## Search among films that contain lead for a target electron affinity

Goal: among 8 films that contain lead, a crystal with an electron affinity of 3.177 eV (within 0.060 eV). Each candidate was run singly with LDA in SIESTA. The crystal structures had been relaxed with r2SCAN before these calculations.

The band gap of each candidate was already known from earlier calculations:

```
candidate         crystal structure    film  band gap (eV)
Pb4TeSeS2(100)                 C2/m  21.1 Å          0.623
Pb2TeSe(110)                   P4mm   9.5 Å          0.616
SnPb4S5(010)                   Immm   5.8 Å          1.361
Pb2TeS(11-20)                  R-3m   8.9 Å          1.081
MgPb3S4(10-10)                 R-3m   5.8 Å          0.263
Cd2Pb3Se5(010)                 C2/m  12.0 Å          0.890
PbClF(11-20)               P6_3/mmc   4.3 Å          3.885
SnPb4TeS4(11-20)                R3m   4.2 Å          1.303
```

Among films that contain lead, a larger band gap had mostly gone with a smaller electron affinity in earlier results. The search was steered by this.

The search began with Pb4TeSeS2(100). Result: 4.593 eV.

The last result was above the target. Next was PbClF(11-20), chosen for its larger band gap of 3.885 eV, and it gave 3.089 eV.

Below target, so the search went to SnPb4S5(010), whose band gap of 1.361 eV is smaller. Result: 3.153 eV.

The value fell within the tolerance, so the search ended with this crystal.